I ask at which biaxial strain in the (0001) plane the mean nearest-neighbour distance of ZnSiN2 (R3m) reaches 1.7751 Å, within 0.0010 Å, and answer it with optB88-vdW calculations in CP2K. Only the settings -3, -2, -1 and 0 % are open to calculation.

The first run, at 0 %, gives 1.7889 Å. So far the result is too high. It is known that stretching a crystal usually moves its atoms apart. This points me to -2 %, and that run gives 1.7758 Å. This meets the target of 1.7751 Å within the tolerance, so no further run is needed.